### Selection among films with (10-10) faces by electron affinity

We sought, among 8 films with (10-10) faces, one with an electron affinity of 4.032 eV, within 0.040 eV. The electron affinity was calculated for one candidate at a time, using PBEsol in Quantum ESPRESSO 7.5. Below, the candidates are listed together with their band gap, taken from earlier calculations.

| candidate | crystal structure | film | band gap (eV) |
|---|---|---|---|
| ZnSe(10-10) | – | 14 Å, Se at the surface | 1.60 |
| ScInN2(10-10) | R-3m | 3.8 Å | 0.43 |
| MgZnCdTe3(10-10) | P6_3mc | 11.6 Å | 1.55 |
| ScAl2GaO6(10-10) | P-3m1 | 8.2 Å | 2.44 |
| CsRbCl2(10-10) | P-3m1 | 12.0 Å | 4.53 |
| Mg2ZnO3(10-10) | P-3m1 | 5.2 Å | 1.32 |
| ScAuO2(10-10) | P6_3/mmc | 13.9 Å | 1.87 |
| RhAgO2(10-10) | P6_3/mmc | 5.3 Å | 0.20 |

For films with (10-10) faces, earlier results indicate that the electron affinity is mostly smaller where the band gap is larger. This served as a guide in the search.

We began with ScAuO2(10-10), whose electron affinity comes out as 3.276 eV. The result falls short of the target. Moving to a smaller band gap, we calculated ScInN2(10-10) (0.43 eV) and obtained 4.021 eV. Since its value matches the target of 4.032 eV within the tolerance, this crystal is the one that was looked for.